A Young's modulus of 144.23 GPa, to within 5.00 GPa, is wanted from among 11 crystals of space group Fmm2. The Young's modulus is worked out in SevenNet 0.13.0 with SevenNet-0, one crystal at a time.

From earlier calculations, the candidates have the following values of volume per atom.

| candidate | volume per atom (Å³) |
|---|---|
| MgAg2GeSe2S2 | 24.85 |
| CdRh2GePb2 | 20.70 |
| CdRh2Ge3 | 17.00 |
| La3Fe4Os4B6 | 13.32 |
| Ga2In2AsN3 | 16.74 |
| CdAg2GeSe2S2 | 25.56 |
| CrW3C2N2 | 10.10 |
| Be6BiAsP2 | 15.05 |
| W3Si4Ge2 | 14.25 |
| Co5Ir3 | 12.23 |
| FeCu2SiTe4 | 26.87 |

In earlier results for crystals of space group Fmm2, the Young's modulus was mostly lower where the volume per atom was larger. This rule, limited to crystals of space group Fmm2, informs the selection.

The search starts with CdAg2GeSe2S2, whose Young's modulus comes out at 28.90 GPa.

Below the target, so the search moves to a smaller volume per atom. Be6BiAsP2, with 15.05 Å³, gives 68.21 GPa.

Too low. The next candidate should have a smaller volume per atom, so CrW3C2N2 (10.10 Å³) is tried. It gives 216.67 GPa.

A straight line through the two latest results meets the target at a volume per atom of about 12.52 Å³. Co5Ir3 (12.23 Å³) is the nearest still untried, and it gives 145.68 GPa.

This is the crystal that was looked for, so the search ends here.